## Adjusting strain along a shortest lattice vector under uniaxial stress to reach a target electron affinity for InSe (single layer)

At which strain along a shortest lattice vector under uniaxial stress does the electron affinity of InSe (single layer) equal 3.87 eV, within 0.01 eV? rSCAN calculations in VASP are used to answer this. The geometries were taken from earlier relaxations with PBEsol. Runs are available at 0, +1, +2 and +4 % and at no intermediate or further settings.

At 0 %, the first calculation gives 3.63 eV. The first run used a setting at one end of the available range, and the result was too low. Only settings on one side are therefore left, and +1 % was run next. It gave 3.68 eV. From the last two runs, a linear estimate gives roughly +4.8 %. The next run is therefore at +4 %, the nearest possible setting, and gives 3.87 eV. This meets the target within the tolerance. The search stops here, with three runs made in total.